## Identifying, among crystals of space group P-3m1, a crystal of given minimum direct gap

Among 11 crystals of space group P-3m1, one with a minimum direct gap of 3.610 eV to within 0.080 eV is sought. Candidates are calculated one after another, using r2SCAN in VASP.

The table below lists the formation energy of each candidate, taken from earlier calculations.

```json
[
  {"candidate": "Na2AgI3", "formation energy (eV/atom)": -1.19},
  {"candidate": "K2AgI3", "formation energy (eV/atom)": -1.31},
  {"candidate": "SrCa2S3", "formation energy (eV/atom)": -2.45},
  {"candidate": "Ba2MgO3", "formation energy (eV/atom)": -2.57},
  {"candidate": "LaSc2AlO6", "formation energy (eV/atom)": -3.34},
  {"candidate": "ScIn2N3", "formation energy (eV/atom)": -0.69},
  {"candidate": "CaAg2S2", "formation energy (eV/atom)": -1.04},
  {"candidate": "YScGa2O6", "formation energy (eV/atom)": -2.99},
  {"candidate": "Ba3SeO2", "formation energy (eV/atom)": -2.56},
  {"candidate": "KIrS2", "formation energy (eV/atom)": -0.87},
  {"candidate": "CsKBr2", "formation energy (eV/atom)": -2.06}
]
```

Among crystals of space group P-3m1, a higher formation energy has in earlier results mostly gone with a smaller minimum direct gap, and the choice is made accordingly. The first calculation, for Ba2MgO3, gives 2.731 eV. With the value too low, the next choice is LaSc2AlO6, whose formation energy of −3.34 eV/atom is lower. The calculation gives 3.621 eV. The result agrees with the target of 3.610 eV within the tolerance, and this crystal is therefore the one that was sought.